Finding a crystal with a chosen volume per atom among crystals of two elements

Which crystal should we pick? The candidates are 15 crystals of two elements. The goal is a volume per atom of 13.7 Å³, within 0.7 Å³. We compute the volume per atom of each candidate separately, with optB86b-vdW in VASP. Below is the known mean atomic mass of each candidate.

```
candidate   structure  mean atomic mass (u)
CO2              Cmce                 14.67
TaCo3      Cu3Au type                 89.44
Au5Sn             R32                183.93
BN              P-6m2                 12.41
InSe         P6_3/mmc                 96.90
SiC                Cm                 20.05
NiSi            P2_13                 43.39
SnSb        rock salt                120.23
LaCu5          P6/mmm                 76.11
MgO          wurtzite                 20.15
BeS             P-3m1                 20.54
WO3         ReO3 type                 57.96
TiAl          WC type                 37.42
ScPt        CsCl type                120.02
ScCu2          I4/mmm                 57.35
```

For crystals of two elements, past results show a trend. When the mean atomic mass is higher, the volume per atom is mostly larger as well. We let this guide the search.

We start with SnSb. The result is 29.1 Å³. Too high, so the next pick has a lower mean atomic mass. That is BN, at 12.41 u, and it comes out at 8.8 Å³. A linear estimate gives a mean atomic mass of about 38.44 u. We choose TiAl, whose mean atomic mass of 37.42 u is the closest remaining. The calculation gives 16.4 Å³. Draw a straight line through the last two results. It puts the target at a mean atomic mass of about 28.53 u. Of the candidates left, BeS comes nearest, at 20.54 u. It gives 15.7 Å³. Since the value exceeds the target, the next candidate should have a lower mean atomic mass. This is CO2, at 14.67 u, which yields 14.1 Å³. This crystal is the one we were looking for.